Which biaxial strain in the (001) plane brings the minimum direct gap of CsAuBr3 (I4/mmm) to 0.54 eV, give or take 0.01 eV? The calculations below, done with revTPSS in VASP 6.6.1, settle it. The available runs are at -2.4, -1.6, -0.8 and 0 %, and computing at any other setting was not possible.

First try: -2.4 %, which gives 0.40 eV. With the first run at the end of the range already too low, the search could only move one way. Running -0.8 % gave 0.54 eV. With that, the target is met within tolerance and no further runs are needed.